We seek the biaxial strain in the (0001) plane for which the minimum direct gap of NaS (P-62m) equals 2.81 eV within 0.01 eV. The calculations are done with GLLB-SC using GPAW 26.7.0. The geometries used here come from an earlier relaxation with PBE. Calculations could be carried out at -2, -1, 0, +1 and +2 % and at no other settings.

We begin at 0 %. The result is 2.92 eV. The value is too high. A single run cannot show the trend, so we also run at -1 %. That gives 2.87 eV. A straight line through the last two runs reaches the target at about -2.2 %. The nearest available setting is -2 %. It gives 2.81 eV. The result is within the tolerance. No further runs are needed.

The following table repeats each run from the text above in sequence.

```
strain (%)  minimum direct gap (eV)
0                              2.92
-1                             2.87
-2                             2.81
```